**Selecting one of the crystals that contain nitrogen by its elastic constant C33**

We search 13 crystals that contain nitrogen for an elastic constant C33 of 397.5 GPa, within 10.0 GPa. Each candidate is calculated in turn with MACE-MPA-0 in MACE 0.3.16. The formation energy of each candidate is known from earlier calculations:

```
candidate     structure  formation energy (eV/atom)
Ti3W3C2N4          P3m1                      -0.817
Ti2NiCN2           P3m1                      -0.795
Hf3W2N5            R-3m                      -1.076
Ti2TaCN2           P3m1                      -0.983
AlGaIn2N4         P-42m                      -0.425
TaCrN2             R-3m                      -0.694
Sc2Al2InN5         R-3m                      -1.131
AlWN2              P3m1                      -0.690
Hf3Si3N8           R-3m                      -1.115
ZnAlSeN             R3m                      -0.644
Al4Ga4As3PN4        R3m                      -0.363
YScN2            P4/mmm                      -1.765
HgSiAsN            P3m1                       0.151
```

For crystals that contain nitrogen, a higher formation energy mostly goes with a lower elastic constant C33. The choice of candidate follows this.

The search begins with Ti2NiCN2. The calculated elastic constant C33 is 228.4 GPa.

To bring the value up, a crystal with a lower formation energy is chosen. This is Sc2Al2InN5 (-1.131 eV/atom), which gives 390.9 GPa.

This meets the target of 397.5 GPa. The search ends here.